**Setting the lattice parameter a of ScAlIn4N6 (P3m1) through the choice of pressure**

Question: at which pressure does the lattice parameter a of ScAlIn4N6 (P3m1) reach 3.37 Å, within 0.01 Å? We answer it with calculations using LDA in CP2K 2026.2. The available settings are 0, 5, 10, 15 and 20 GPa. There are no runs at any other setting.

We start at 15 GPa. That gives 3.34 Å.

The value so far is too low. Since pressure usually shortens the lattice parameters, the next setting to try is 10 GPa, on the side that this points to. It gives 3.37 Å.

That is close enough to 3.37 Å, within the tolerance, so the search ends after two runs.